Selection of crystals of three elements by volume per atom

This entry searches 12 crystals of three elements for a volume per atom of 15.396 Å³, allowing a deviation of 0.300 Å³. Each candidate is calculated separately with r2SCAN in VASP 6.6.1.

The following table gives the mean atomic mass of every candidate, which is available beforehand:

```
candidate  structure  mean atomic mass (u)
NiPd2Sn       P4/mmm                 97.56
MgNi3C         Pm-3m                 42.48
Al2CoNi       P4/mmm                 42.90
Nb2CS       P6_3/mmc                 57.47
TiV3O8          P2/m                 27.39
B4PN3             Cm                 14.53
TaNbSi2       P4/mmm                 82.51
LuRu2Si2      I4/mmm                 86.66
LiZn2Pt      Heusler                 83.20
Rb2KBi         F-43m                104.75
NbCuO3          C2/m                 40.89
LaInN2        P4/mmm                 70.44
```

For crystals of three elements, previous results indicate that the volume per atom is mostly larger where the mean atomic mass is higher. The choice of the next candidate is based on this trend.

TaNbSi2 is calculated first and gives 16.907 Å³. Since the value is too high, LaInN2 is calculated next, its mean atomic mass (70.44 u) being lower. The result is 16.013 Å³. A straight line through the last two results places the target at a mean atomic mass of about 62.11 u. Of the remaining candidates, Nb2CS comes nearest (57.47 u), and it gives 13.793 Å³. The search ends without a match. From the results so far and the rule that guided the search, the wanted crystal should have a mean atomic mass between 57.47 u and 70.44 u. None of the untried candidates falls in that range. The closest result was that of LaInN2, at 16.013 Å³.